### Matching a wanted band gap within a set of crystals with the zinc-blende structure

The task is to find a crystal with a band gap of 4.434 eV, within 0.070 eV. There are 10 crystals with the zinc-blende structure to choose from. We calculate them one by one with LDA in PySCF 2.15.1. The atomic positions and cells had been relaxed with PBEsol before these runs.

Each candidate's mean atomic mass is known in advance. It is listed below.

| candidate | mean atomic mass (u) |
|---|---|
| ZnO | 41 |
| AlSb | 74 |
| GaSb | 96 |
| BN | 12 |
| InSb | 118 |
| GePb | 140 |
| NbN | 53 |
| BSb | 66 |
| TaN | 97 |
| GeC | 42 |

The mean atomic mass helps us here. In earlier results for crystals with the zinc-blende structure, crystals with a higher mean atomic mass mostly had a smaller band gap. We start with InSb. The result is 0.000 eV. This lies below the target. So we move to a lower mean atomic mass. BN has 12 u and gives 4.444 eV. The result is close enough to 4.434 eV, and the search stops here.